# Mean nearest-neighbour distance as the selection criterion among crystals of space group I4/mmm

Which of 12 crystals of space group I4/mmm has a mean nearest-neighbour distance of 2.2022 Å, within 0.0300 Å? To answer this, PBEsol calculations in the unnamed code were run for one candidate at a time.

For all candidates, the mean atomic mass was known beforehand:

| candidate | mean atomic mass (u) |
|---|---|
| Ba3Au2O6 | 82 |
| Ca2GeO4 | 31 |
| In2Pb3O5F2 | 81 |
| Sc2Zn4FeGe2 | 61 |
| NbGe3 | 78 |
| Ba2IrO4 | 76 |
| CdPb2H6 | 59 |
| K2Na4MnCl8 | 34 |
| NaCuO | 34 |
| BaRh2P2 | 81 |
| NbO2 | 42 |
| HoIr2Sn2 | 157 |

Earlier results for crystals of space group I4/mmm showed that those with a higher mean atomic mass mostly had a larger mean nearest-neighbour distance. This trend guided the choice of candidates.

For CdPb2H6, the first candidate, the result was 2.0898 Å. Too low. A higher mean atomic mass was sought, and Ba2IrO4, at 76 u, gave 2.1903 Å. It matched 2.2022 Å within the tolerance, which identified it as the crystal looked for. The search took two runs.